Target: a density of 8.02 g/cm³ ± 0.02 g/cm³ for BaCaMn2Bi4 (P4mm). The setting varied is biaxial strain in the (100) plane, and each run is a PBEsol calculation in VASP. The available settings are limited to -2, -1, 0, +1 and +2 %.

At 0 %, the starting point, the result is 8.21 g/cm³. The current value is too high, and stretching a crystal usually lowers its density. The search therefore continued with +1 %, which produced 8.11 g/cm³. On a straight-line estimate the target falls at about +1.9 %, so the next run is at the nearest setting, +2 %. It gives 8.01 g/cm³. The result falls within the tolerance, which completes the search.